Search for the biaxial strain in the (001) plane that sets the volume per atom of MgAuSb (half-Heusler)

The aim is to find the biaxial strain in the (001) plane at which MgAuSb (half-Heusler) has a volume per atom of 22.95 Å³, within 0.03 Å³. The volume per atom is calculated with r2SCAN in VASP 6.6.1. Calculations are available only at -2, -1, 0, +1 and +2 %.

A first calculation at 0 % gives 22.60 Å³. It is known that stretching a crystal usually gives it more volume. With the value so far too low, the search moves to +1 %, which yields 22.77 Å³.

The last two runs, joined by a straight line, point to about +2.1 %. At +2 %, the nearest available setting, the result is 22.93 Å³. With this result inside the tolerance, the search is complete after three runs.

All runs from this section are summarized below in chronological order.

```
strain (%)  volume per atom (Å³)
0                          22.60
1                          22.77
2                          22.93
```